The biaxial strain in the (001) plane at which BiSb3Te2Se4 (Pm) reaches the volume per atom I was after

My question here is simple: what biaxial strain in the (001) plane brings the volume per atom of BiSb3Te2Se4 (Pm) to 28.88 Å³, give or take 0.04 Å³? To find out, I ran PBE+D3(BJ) calculations in Quantum ESPRESSO 7.5. I could only run the calculations at 0, +0.8, +1.6 and +2.4 %, so the answer has to come from those settings.

The first calculation, at 0 %, comes out at 28.41 Å³.

So far the value was too low. It is well established that stretching a crystal usually gives it more volume, so the next setting to try was +1.6 %, and it gave 28.80 Å³.

Still not there, although the trend is right. A step further, to +2.4 %, gives 28.99 Å³.

In the end no setting did the job. +1.6 % and +2.4 % are neighbours in the range, and the target of 28.88 Å³ lies between their results, but neither lands within the tolerance. The closer of the two is +1.6 %, with 28.80 Å³. A straight line between them would reach the target at about +1.94 %.